Here the aim is to adjust the strain along [100] under uniaxial stress until the density of BaSrZr2O6 (Imm2) comes within 0.005 g/cm³ of 5.703 g/cm³. Each run is a calculation with rigid-ion Morse in LAMMPS 22 Jul 2025. In the present case, a calculation can be run at -2, -1, 0, +1 and +2 % only.

To begin with, we try 0 %, and the result is 5.754 g/cm³. The current value is too high. From physics we expect the following: stretching a crystal usually lowers its density. Following this, we continue with +1 % and obtain 5.729 g/cm³.

Assuming a straight line through the two most recent points, we expect the target at about +2.0 %. The run at +2 %, the nearest available setting, gives 5.702 g/cm³. This lies within the tolerance, and we stop the search at this point.